Finding a wanted formation energy among crystals that contain strontium

Which of 14 crystals that contain strontium has a formation energy of -0.609 eV/atom, within 0.090 eV/atom? To answer this, the formation energy is computed with PBEsol, using the unnamed code, for one candidate at a time. The following table summarizes the mean nearest-neighbour distance of the candidates, as obtained in earlier calculations.

| candidate | structure | mean nearest-neighbour distance (Å) |
|---|---|---|
| Sr2Au2AsP | P-6m2 | 2.7742 |
| Sr2Mg5Pt5 | Amm2 | 2.7201 |
| SrZnOsO4 | I4mm | 1.9812 |
| SrZrO3 | cubic perovskite | 2.2360 |
| Sr3Cu2PbO6 | C2 | 2.1216 |
| SrMg2AsP | P4mm | 2.6331 |
| SrAlGaS4 | P4/nbm | 2.3854 |
| SrCaTa2O6 | P4/mmm | 2.1605 |
| SrCd4 | I4/mmm | 2.9480 |
| Sr2HfSnO6 | Fm-3m | 2.2063 |
| SrLiO2 | P4/mmm | 2.1072 |
| SrSbO3 | cubic perovskite | 2.2586 |
| KSrHf2O6 | P4/mmm | 2.2263 |
| SrHfTi2O6 | R32 | 2.0116 |

Earlier results for crystals that contain strontium show that those with a larger mean nearest-neighbour distance mostly have a higher formation energy. This guides the choice of candidates. The first calculation is made for SrLiO2 and yields -1.930 eV/atom. The result lies below the target, so the search turns to SrAlGaS4, whose mean nearest-neighbour distance of 2.3854 Å is larger. Its calculated value is -1.342 eV/atom. A straight line through the last two results places the target at a mean nearest-neighbour distance of about 2.7322 Å. Of the remaining candidates, Sr2Mg5Pt5 comes nearest, with 2.7201 Å, and it gives -0.629 eV/atom. This is close enough to the target of -0.609 eV/atom, and the search among the crystals ends here.